Picking a crystal by density from among crystals that contain arsenic

Our goal is to find, among 14 crystals that contain arsenic, a crystal with a density of 6.9 g/cm³, to within 0.1 g/cm³. The density is calculated with HSE06 in VASP 6.6.1, one candidate at a time. The mean atomic mass is known for each crystal on the list:

| candidate | structure | mean atomic mass (u) |
|---|---|---|
| CuAg5As2S8 | C2 | 63.1 |
| Sc6AsN5 | P31m | 34.6 |
| Al4GaAs3P2 | Imm2 | 46.4 |
| CsZnAs | P-6m2 | 91.1 |
| TiIrAs | half-Heusler | 105.0 |
| InAs | rock salt | 94.9 |
| MgAs2P2 | P2_1/c | 47.2 |
| CaGaAsO | P6_3mc | 50.2 |
| GaInAs2 | P3m1 | 83.6 |
| In2SbAs | P3m1 | 106.6 |
| Ga3As2P | I-4m2 | 65.0 |
| ZnGeAs2 | I-42d | 72.0 |
| BaMg2AsP | P3m1 | 58.4 |
| SrCa2AsN | P4/mmm | 51.3 |

To choose the next candidate, we lean on earlier results for crystals that contain arsenic, which show that those with a higher mean atomic mass mostly have a higher density.

Our first choice is CsZnAs, and we get 4.9 g/cm³. This is below the target. The next crystal is TiIrAs, whose mean atomic mass of 105.0 u is higher. It gives 10.3 g/cm³. If we draw a straight line through the last two points, the target sits near a mean atomic mass of 96.2 u. The nearest remaining candidate is InAs, at 94.9 u, which gives 6.9 g/cm³. This result is close enough to 6.9 g/cm³, which makes it the crystal we were after.